We search for the biaxial strain in the (001) plane that brings the volume per atom of IrMoO5 (Amm2) to 13.6 Å³ within 0.1 Å³, using PBE in VASP. Runs are available at -1.5, 0, +1.5 and +3 % and at no other setting.

At 0 %, the first calculation yields 13.3 Å³. The value so far is too low. Since stretching a crystal usually gives it more volume, the search moves to +3 %, which gives 14.0 Å³. From the last two runs, a linear estimate puts the target at about +1.3 %. The run at +1.5 %, the nearest available setting, returns 13.6 Å³. With this the search reaches 13.6 Å³ within the tolerance and stops.